My question here is which of 14 crystals that contain sulfur reaches a density of 5.15 g/cm³, with a tolerance of 0.10 g/cm³. I answered it by calculating candidates one after another with PBEsol in GPAW.

I list here the mean atomic mass of the candidates, a quantity already available for all of them.

| candidate | mean atomic mass (u) |
|---|---|
| ZrSnSe2S2 (Cmm2) | 72 |
| ScCd2CuS4 (I-42m) | 58 |
| LuCuS2 (P3m1) | 76 |
| Mg4As2S (P-6m2) | 40 |
| ZnHg2Te2S (Imm2) | 126 |
| ZnCdSi2S6 (R3) | 43 |
| LiNbS2 (P-6m2) | 41 |
| Zn4Se3S (Pm-3m) | 66 |
| In2TeS2 (I4/mmm) | 84 |
| MgZn7Se2S6 (P3m1) | 52 |
| Ge2SeS (C2/m) | 64 |
| AgS3 (Im-3m) | 51 |
| Co2NiS4 (spinel) | 44 |
| Hg6Te3SeS2 (P31m) | 144 |

For crystals that contain sulfur, previous results indicate that the density is mostly higher when the mean atomic mass is higher. This tells me which candidate to take next. For ZnHg2Te2S, the first candidate, I obtain 7.20 g/cm³. As the value is too high, I went on to In2TeS2, whose mean atomic mass of 84 u is lower. The calculation gives 6.12 g/cm³. From the last two results, a linear estimate gives a mean atomic mass of about 46 u for the target. The candidate left with the closest mean atomic mass is Co2NiS4 (44 u), and it gives 5.18 g/cm³. That matches the target of 5.15 g/cm³, and the search among the crystals is complete.